At which strain along [010] under uniaxial stress does the density of Al4CoCu2Ir (Cmm2) come to 7.691 g/cm³, within 0.006 g/cm³? Calculations with MACE-MPA-0 in MACE are used to answer this. Results can be obtained for 0, +0.75, +1.5 and +2.25 %, and for no setting in between or beyond.

The search begins at 0 %, which gives 7.762 g/cm³. The next run uses +0.75 % and gives 7.734 g/cm³. It was chosen because the value so far is too high and stretching a crystal usually lowers its density. A linear estimate based on the last two runs gives roughly +1.90 %. The next run uses +2.25 %, nearest to that, and yields 7.673 g/cm³. From a straight line through the two latest points, the target lies at about +1.81 %. At +1.5 %, the nearest setting, the result is 7.704 g/cm³. Between +1.5 % and +2.25 % no further setting is available, and the target of 7.691 g/cm³ falls between their results. Neither is close enough. +1.5 % comes nearest with 7.704 g/cm³. A linear estimate puts the target at roughly +1.81 %.